At which biaxial strain in the (001) plane does the mean nearest-neighbour distance of CdF2 (rutile) reach 2.184 Å, within 0.003 Å? This was determined by PBEsol calculations in VASP 6.6.1. Calculations are available only at -2.4, -1.2, 0, +1.2 and +2.4 %.

At 0 %, the initial calculation yields 2.223 Å. So far the value is too high. It is known that stretching a crystal usually moves its atoms apart. The search therefore continues with −1.2 %, and the result is 2.204 Å. A straight line through the last two runs reaches the target at about −2.5 %. The nearest available setting, −2.4 %, gives 2.186 Å. As this lies within the tolerance around the target value, 2.184 Å, the search stops here after three runs.